## Setting the share of N replaced by P to hit a target lattice parameter a for AlN (wurtzite)

The question was which share of N replaced by P brings the lattice parameter a of AlN (wurtzite) to 3.613 Å, give or take 0.040 Å. I answered it with PBEsol runs in VASP 6.6.1. Keep in mind that the settings are limited to 0, 33.3, 66.7, 83.3 and 100 %.

First I tried 83.3 %. The result was 3.726 Å.

That was above the target, and one run can't show the direction. A second run at 66.7 % gave 3.610 Å.

So 66.7 % does it, with 3.610 Å. In total I needed two runs.